Among 12 crystals that contain chlorine, which one has a band gap of 1.34 eV? The tolerance is 0.20 eV. Candidates are calculated one after another with r2SCAN in VASP 6.6.1. Below, the candidates are listed with their known mean atomic mass.

```
candidate,structure,mean atomic mass (u)
K2TeCl6,P2_1/c,46
CsAg2BrCl2,Cmcm,83
CsSnICl2,P4/mmm,90
Cs2LiLuCl6,Fm-3m,66
InCl,CsCl type,75
LuBi2ClO4,P4/mmm,87
Ag4Br3Cl,Pm-3m,88
CaCl2,Pnnm,37
Cs2ScTlCl6,P4/mmm,73
Cs4GeSnI7Cl5,P1,99
Na2ClF,P4/mmm,25
Li5PS4Cl2,Amm2,22
```

Within crystals that contain chlorine, the mean atomic masses and band gaps from earlier results mostly move in opposite directions. A higher mean atomic mass thus points to a smaller band gap. This guides which candidate is tried next. The first candidate is Cs2LiLuCl6. Its band gap comes out as 5.84 eV. This is too high. A crystal with a higher mean atomic mass is next: Cs4GeSnI7Cl5, with 99 u. It gives 0.84 eV. From a linear estimate through the last two points, the target lies at a mean atomic mass of about 96 u. CsSnICl2, at 90 u, comes closest and returns 0.53 eV. Against the trend, CsSnICl2 gives a result further from the target. The search goes on, with mean atomic mass as a guide but not a rule. Since the value is too low, the search turns to a lower mean atomic mass, choosing CsAg2BrCl2 (83 u). It gives 2.65 eV. A straight line through the last two results puts the target at a mean atomic mass of about 87 u. Of the crystals left, LuBi2ClO4 comes nearest with 87 u, and it gives 1.77 eV. The target is lower than this result. A candidate with a higher mean atomic mass is therefore chosen. Ag4Br3Cl, at 88 u, gives 1.16 eV. This is the crystal that was looked for. No further candidates need to be checked.